Picking one of the crystals that contain silicon by its Debye temperature

I looked for a crystal among 11 crystals that contain silicon whose Debye temperature is 575 K to within 10 K, computing one at a time with PET-MAD-S 1.6 in UPET. For all candidates the mean atomic mass is known already:

\begin{tabular}{lr}
\hline
candidate & mean atomic mass (u) \\
\hline
HfTi5Si4 (P4/m) & 53.0 \\
HfTi7Si8 (Pm) & 46.1 \\
Si11Ge (P3m1) & 31.8 \\
Si3Ge4Pb (R3m) & 72.7 \\
Si21Ge2Sn (Cmm2) & 35.6 \\
TaSiC2 (R-3m) & 58.3 \\
TiNbSi4 (Pmma) & 42.2 \\
Mg4SiGe3N8 (P1) & 28.5 \\
Si9Ge5 (Cm) & 44.0 \\
Si4GeC5 (I-4) & 24.5 \\
Si3Ge (Fmm2) & 39.2 \\
\hline
\end{tabular}

Going by past results for crystals that contain silicon, those with a higher mean atomic mass mostly show a lower Debye temperature, and the candidate is chosen accordingly. I started with HfTi5Si4. Its Debye temperature comes out as 538 K. As the value fell short of the target, HfTi7Si8, whose mean atomic mass is lower at 46.1 u, was calculated next and gave 575 K. This crystal fits, so the search stops.